At which share of W replaced by Re does the density of states near the Fermi level of W3MoTe8 (Pm) come to 0.398 states/eV per atom, within 0.002 states/eV per atom? Runs with PBE+D3(BJ) in GPAW were made to find out. No runs were possible between or beyond the listed settings, which were 0, 33.3, 66.7 and 100 %.

At 100 %, the first run gave 0.464 states/eV per atom. With the first run already at the end of the available settings and its result too high, only one side was left to search. The run at 33.3 % followed and gave 0.394 states/eV per atom.

The results at 33.3 % and 100 % bracketed the target. A run at 66.7 %, between them, gave 0.405 states/eV per atom. The search stopped here with no setting inside the tolerance. The target, 0.398 states/eV per atom, lay between the results of the adjacent settings 33.3 % and 66.7 %, and neither was within the tolerance. Of the two, 33.3 % was closer, with 0.394 states/eV per atom. A straight line between the results met the target at about 45 %.